The task was to find the strain along [100] under uniaxial stress that brought the uniaxial stress of PdRuSiGe (P2_1) to 2.73 GPa, within 0.30 GPa. Calculations were done with PBEsol in VASP. Runs were possible only at -1.5, -0.75, +0.75 and +1.5 %.

Starting at -1.5 %, we obtained -2.88 GPa. -0.75 % came next and gave -1.42 GPa. It was chosen because the value had been too low and more stretching needs more tensile stress. A linear estimate from the last two runs put the target near +1.38 %, so we ran at +1.5 %, the closest setting available. It gave 2.59 GPa. It was within the tolerance, so the search stopped there.

For reference, the table gives every run in the order it was made.

```
strain (%)  uniaxial stress (GPa)
-1.5                        -2.88
-0.75                       -1.42
1.5                          2.59
```